Searching crystals that contain iodine for a target effective hole mass

The target is an effective hole mass of 0.5 mₑ, within 0.1 mₑ. There are 9 crystals that contain iodine to choose from. Candidates are calculated one by one, using LDA in SIESTA 5.4.2.

Earlier calculations give the band gap of each candidate. The table lists them.

| candidate | structure | band gap (eV) |
|---|---|---|
| Zn2PI | P3m1 | 0.89 |
| Sr2IBr3 | P-6m2 | 3.16 |
| Rb3Ge3I6Br2Cl | Cm | 0.42 |
| Cu4ICl3 | P-43m | 1.01 |
| Rb3Ge3I6BrCl2 | Cm | 0.35 |
| Na4H3I | Pm-3m | 2.76 |
| MgScS2I | I-4m2 | 1.89 |
| InI | Cmcm | 0.84 |
| Li6IBrCl4 | Cmmm | 5.18 |

Earlier results for crystals that contain iodine show a trend. Those with a larger band gap mostly have a larger effective hole mass. This guides the choice.

The first calculation is for Cu4ICl3. It gives an effective hole mass of 0.7 mₑ. The value is too high. The next crystal, Rb3Ge3I6Br2Cl, has a smaller band gap: 0.42 eV. It gives 0.1 mₑ. A linear estimate points to a band gap of roughly 0.81 eV. Of the remaining crystals, InI is closest, with 0.84 eV. The calculation gives 0.2 mₑ. The value falls short. So the search moves to a larger band gap. Next is Zn2PI, with 0.89 eV. It yields 0.2 mₑ. Consider where the search now stands. Judging by the results and the search rule, the wanted band gap lies between 0.89 eV and 1.01 eV. Every candidate still untried falls outside this interval. The best result so far is that of Cu4ICl3. It reached 0.7 mₑ. The search therefore closes without a match.